# Locating the biaxial strain in the plane normal to [111] at which Ag (fcc) reaches a set energy above the undeformed crystal

Using the unnamed code with r2SCAN, we vary the biaxial strain in the plane normal to [111] for Ag (fcc) until its energy above the undeformed crystal comes to 7.4 meV/atom, within 0.5 meV/atom. Calculations can be done at +0.42, +0.83, +1.25, +1.67, +2.08 and +2.5 % only, which sets the resolution of the answer.

We start at +1.67 % and obtain 4.7 meV/atom.
So far the result is too low. It is known that the energy rises as the crystal is deformed further. This points to +2.08 % as the next setting, which yields 7.1 meV/atom.
This is within the tolerance, so the search stops here.